### GaBSbP (P3m1): reaching a target longitudinal speed of sound by varying the biaxial strain in the (0001) plane

For GaBSbP (P3m1), the task is to find the biaxial strain in the (0001) plane at which the longitudinal speed of sound comes to 5.769 km/s, give or take 0.020 km/s. The runs were done with PBEsol in Quantum ESPRESSO 7.5. One thing to be aware of is that the setting cannot be varied freely. Runs are possible at 0, +1.5, +3 and +4.5 % and at no other values.

A first run at 0 % gives 5.920 km/s. Starting at an extreme setting has a useful consequence here: the value was too high, so every remaining candidate lies on the same side. The next run used +1.5 % and returned 5.772 km/s. Since this is within the tolerance, the search is finished, with two runs in total.